The pressure at which the band gap of InPS4 (I-4) reaches 3.28 eV, within 0.01 eV, is sought here by calculations with HSE06@PBE in GPAW. Prior to these calculations, the structures were relaxed with PBE. The settings considered here are restricted to 0, 1, 2, 3 and 4 GPa.

A first calculation at 4 GPa gives 3.24 eV.

The first calculation used the setting at one end of the range and gave a value below the target. The search was accordingly restricted to the remaining side, where 2 GPa yielded 3.28 eV.

With this value, the target of 3.28 eV is met within the tolerance, so the search was ended after two runs.